**Finding the share of N replaced by P that gives GaN (zinc blende) a chosen volume per atom**

At which share of N replaced by P does the volume per atom of GaN (zinc blende) reach 14.6 Å³, within 0.4 Å³? Calculations with PBE in VASP answer this. Only the settings 0, 25, 50, 75 and 100 % are available for runs.

At 100 %, the first run yields 20.9 Å³. The first run used a setting at one end of the available range, and its result was too high. Only settings on one side of it remain, so the next run uses 50 %, which gives 16.0 Å³.

Following a straight line through the last two runs, the target lies near 36 %. The next run uses 25 %, the nearest setting, and gives 13.8 Å³. Between 25 % and 50 %, two neighbouring settings, the result passes the target of 14.6 Å³, yet neither run lands within the tolerance. The best available setting is 25 %, which gives 13.8 Å³. Joining the two results with a straight line suggests about 34 %.